Search over 9 crystals that contain tantalum. Target mean nearest-neighbour distance: 2.1717 Å within 0.0090 Å. Each candidate is a separate r2SCAN calculation in VASP 6.6.1.

Known mean atomic mass of each candidate:

| candidate | structure | mean atomic mass (u) |
|---|---|---|
| ZrTaB2 | P4/mmm | 73 |
| TaW | P4/mmm | 182 |
| Ta3NbC2 | P2_1/m | 110 |
| NaLaTaFeO6 | F-43m | 49 |
| TiTaSn2O6 | Fm-3m | 56 |
| TaVO5 | Pm | 45 |
| TaVN | P4/nmm | 82 |
| TaNb3N4 | Cm | 64 |
| TaTl3O4 | I-43m | 107 |

Among crystals that contain tantalum, a higher mean atomic mass mostly goes with a larger mean nearest-neighbour distance. This is known from earlier results. The search uses it to pick candidates.

First: NaLaTaFeO6. Result: 2.1306 Å. The result is below the target. TiTaSn2O6 has a higher mean atomic mass (56 u) and is tried next. It gives 2.1570 Å. The value is too low, so the search moves to a higher mean atomic mass. TaNb3N4 has 64 u, and its result is 2.2169 Å. End of search. The mean atomic mass of the wanted crystal should be between 56 u and 64 u. That estimate rests on the results and on the search rule. No untried candidate falls in this range. The closest result came from TiTaSn2O6: 2.1570 Å. Total: three runs.